### Finding the strain along [001] under uniaxial stress that gives Zn4CdTe5 (I-4m2) a chosen volume per atom

At which strain along [001] under uniaxial stress does the volume per atom of Zn4CdTe5 (I-4m2) reach 29.15 Å³, within 0.01 Å³? Calculations with PET-OMAD-S in UPET answer this. Calculations are available only at the following settings: -0.5, 0, +0.5 and +1 %.

The first run, at 0 %, gives 29.18 Å³. The value so far is too high. Since stretching a crystal usually gives it more volume, the next setting should lie on the side this indicates, so we try -0.5 %. It gives 29.15 Å³. This is within the tolerance of the target, so the search ends here.